The aim is to identify which of 12 crystals of space group P3m1 that contain arsenic has a maximum zone-centre phonon frequency without LO shift of 254 cm⁻¹, to within 9 cm⁻¹. The maximum zone-centre phonon frequency without LO shift is calculated with PET-OMat-S+D3(BJ) in UPET, one candidate at a time. Earlier calculations provide the bulk modulus for every candidate. These values are collected below.

| candidate | bulk modulus (GPa) |
|---|---|
| GaIn5As5P | 56.5 |
| Al2Ga4Sb3As3 | 58.6 |
| Al3Ga3AsP5 | 81.8 |
| Al3SbAs2 | 65.3 |
| Al3Ga3As5P | 72.0 |
| Al3As2P | 77.6 |
| Al2Ga4As3P3 | 74.4 |
| Ga5InBi3As3 | 48.8 |
| AlGa2In3As6 | 60.6 |
| Ga4In2Sb3As3 | 53.6 |
| Ga5InSb3As3 | 54.8 |
| Be2AsI | 37.2 |

Earlier results for crystals of space group P3m1 that contain arsenic show that those with a higher bulk modulus mostly also have a higher maximum zone-centre phonon frequency without LO shift. This tendency guides the choice of candidates here. For Al3SbAs2, the first crystal considered, the maximum zone-centre phonon frequency without LO shift comes out as 370 cm⁻¹. Since the result exceeds the target, the next candidate is chosen with a lower bulk modulus. This is Ga4In2Sb3As3, with a bulk modulus of 53.6 GPa, and its calculation yields 253 cm⁻¹. The result matches the target of 254 cm⁻¹ within the tolerance, so this crystal is identified as the one sought.